## Finding the biaxial strain in its plane that sets the mean nearest-neighbour distance of GePbTeC (single layer)

The target is a mean nearest-neighbour distance of 2.2968 Å for GePbTeC (single layer), with a tolerance of 0.0020 Å. The biaxial strain in its plane is varied, and each setting is calculated with PBE in Quantum ESPRESSO. Only the values -2, -1, 0, +1 and +2 % can be sampled in the calculations.

The first run, at -2 %, gives 2.2709 Å. The last value was too low. It is known that stretching a crystal usually moves its atoms apart. This points to 0 % as the next setting. The run gave 2.2878 Å. From a straight line through the last two points, the target lies at about +1.1 %. The run at +1 % gives 2.2964 Å. This is within the tolerance of the target. The search ends here.